I wanted the share of Te replaced by S at which Te (Pm-3m) has a density of 6.42 g/cm³, to within 0.20 g/cm³. To find it, I ran SevenNet-l3i5 in SevenNet 0.13.0. Runs are possible at 0, 37.5, 75 and 100 % and at no other settings.

I started at 100 %, which gives 3.13 g/cm³. Since the starting setting was already an extreme one and the result was too low, I could only move in one direction. The next run, with 37.5 %, gives 5.65 g/cm³. Still short of the target in the same direction. At 0 % the result is 6.49 g/cm³. That is within the tolerance, so the search ends here.